### Biaxial strain in the (0001) plane needed for a given density in CoNiO2 (R-3m)

This entry records a search for the biaxial strain in the (0001) plane at which CoNiO2 (R-3m) attains a density of 6.207 g/cm³ to within 0.020 g/cm³, using optB88-vdW in VASP 6.6.1. Calculations for this entry are available only at 0, +1.2, +2.4 and +3.6 %.

The first run, at 0 %, gives 6.423 g/cm³.

So far the result is too high. It is known that stretching a crystal usually lowers its density, so +2.4 % is the natural next step, and it gives 6.202 g/cm³.

This meets the target of 6.207 g/cm³ within the tolerance, and the search is complete.

Exactly 6.207 g/cm³ would correspond, by interpolation between the runs, to about +2.35 %.